We search 12 crystals of space group Cm that contain phosphorus for one with a band gap of 1.34 eV, allowing 0.04 eV either way. Each candidate is calculated on its own, with LDA in SIESTA. Each candidate's formation energy is known from earlier calculations, as shown in this table:

| candidate | formation energy (eV/atom) |
|---|---|
| Al3Ga3Sb2As3P | -0.32 |
| Ga3As2P | -0.34 |
| GaIn4Sb3P2 | -0.11 |
| Ga3SbAs2P2 | -0.10 |
| Al4SbAsP2 | -0.43 |
| Al3Ga3SbAs3P2 | -0.38 |
| Al5As3P2 | -0.53 |
| Ga4Sb2AsP | -0.19 |
| Ga5As3P2 | -0.35 |
| In5As3P2 | -0.21 |
| AlGa4Sb2As2P | -0.26 |
| Ga4SbAsP2 | -0.28 |

We can use a trend seen in earlier results for crystals of space group Cm that contain phosphorus. Those with a higher formation energy mostly have a smaller band gap, which tells us where to look. The first candidate is Ga5As3P2, which gives 0.93 eV. The value is below the target. We move to a lower formation energy and pick Al5As3P2, with -0.53 eV/atom, which gives 1.34 eV. This is the one we were after, with the target of 1.34 eV met, and the search ends after two runs.